## Finding the thickness of a film with (110) faces that gives TiRu (CsCl type) the wanted density of states near the Fermi level

At which thickness of a film with (110) faces does TiRu (CsCl type) have a density of states near the Fermi level of 0.443 states/eV per atom? We accept a deviation of 0.010 states/eV per atom. The calculations use r2SCAN in VASP 6.6.1. The available settings are 4.3, 8.6, 12.9 and 17.2 Å. No other values can be used.

The search starts at 4.3 Å, with a result of 0.716 states/eV per atom. The first run used the setting at one end of the range, and its value is too high. Only settings on one side are left. The next run uses 8.6 Å. It gives 0.650 states/eV per atom. We keep going in the same direction. At 17.2 Å we get 0.448 states/eV per atom. This is within the tolerance, so the search ends.